**Screening crystals of space group P-4m2 by their density**

Among 12 crystals of space group P-4m2, one is sought whose density is 4.76 g/cm³ within 0.20 g/cm³. Calculations with MACE-MPA-0 in MACE are run on one candidate after another. The mean atomic mass of every candidate is already known and listed below.

| candidate | mean atomic mass (u) |
|---|---|
| MgCdTe2 | 98.0 |
| ZrHf2NbSe8 | 97.7 |
| GaIn3N4 | 58.8 |
| RbMnCuN2 | 46.4 |
| Ta2Fe2BiSb | 134.1 |
| SiC3 | 16.0 |
| Si2GeC | 35.2 |
| GeC3 | 27.2 |
| FeCo3Cu3Mo | 64.9 |
| RbScZnN2 | 44.8 |
| MgCuO2 | 30.0 |
| AlIn5P6 | 65.6 |

The choice is guided by earlier results for crystals of space group P-4m2. There, crystals with a higher mean atomic mass mostly had a higher density.

First up is Ta2Fe2BiSb, with a density of 12.74 g/cm³. The result is too high. We move to MgCuO2, whose mean atomic mass is lower at 30.0 u, and get 4.59 g/cm³. That fits the target of 4.76 g/cm³. The crystal is found after two runs.